Problem: at which strain along [010] under uniaxial stress does the maximum atomic spin moment of FeCoNi2B2 (Fmm2) reach 2.113 μB, within 0.010 μB? We answer this with RPBE calculations in SIESTA. These values were computed on structures relaxed beforehand with PBEsol. Calculations are available only at the following settings: -2.4, -1.2, 0, +1.2 and +2.4 %.

At 0 %, the first result is 1.990 μB. One run cannot show whether to increase or decrease the setting, and the value is too low. At -2.4 % we obtain 1.847 μB. Next, a straight line through the two latest points suggests about +2.1 %. The nearest available choice, +2.4 %, yields 2.116 μB. With this result inside the tolerance, the search ends after three runs.